### Finding the biaxial strain in the (0001) plane that gives Hf2Ti3C5 (R-3m) a target volume per atom

For Hf2Ti3C5 (R-3m) we ask which biaxial strain in the (0001) plane gives a volume per atom of 11.09 Å³ within 0.02 Å³. The answer comes from a series of PBE calculations carried out in VASP 6.6.1. The available settings are -1, -0.5, 0, +0.5 and +1 %, and no others can be used for a run.

The starting run at 0 % comes out at 11.16 Å³. So far the result is too high. We know that stretching a crystal usually gives it more volume, and this tells us which side to move to. The next setting is -1 %, and it gives 11.00 Å³.

A linear estimate from the last two runs puts the target near -0.44 %. We run at -0.5 %, the closest available setting, and get 11.08 Å³. That is within the tolerance, and the search ends here.